**Search over share of Mg replaced by Au for a target distance to the site's neighbours of Mg5ZnO6 (C2/m)**

Target: a distance to the site's neighbours of 2.2281 Å (tolerance 0.0400 Å) for Mg5ZnO6 (C2/m), to be reached by adjusting the share of Mg replaced by Au. Method PET-OMat-S, code UPET. The choice of setting is restricted to 0, 6.67, 10 and 20 %.

Run 1, at 6.67 %: 2.2941 Å.

Since one run cannot show the direction, and the value is above the target, the next run is at 0 %. It yields 2.1178 Å. No setting meets the tolerance. 0 % and 6.67 % are neighbours and bracket the target of 2.2281 Å, but neither result is close enough. The closest is 6.67 %, with 2.2941 Å. Linear interpolation between the two reaches 2.2281 Å at about 4.2 %.